### Setting the band gap of CuBSe2 (I-42d) by varying the biaxial strain in the (001) plane

We search for the biaxial strain in the (001) plane at which the band gap of CuBSe2 (I-42d) equals 2.09 eV within 0.01 eV, using TASK in VASP. All calculations start from structures that had been relaxed with r2SCAN. Runs can only be done at 0, +0.5, +1 and +1.5 %. Nothing in between is available.

We start at 0 % and obtain 2.13 eV.

With the first run at an extreme setting giving too high a value, there was only one way to go, and +1 % was run next, giving 2.06 eV.

Joining the last two results by a straight line gives about +0.57 % for the target. At +0.5 %, the nearest setting, the result is 2.09 eV.

This meets the tolerance, which ends the search after three runs.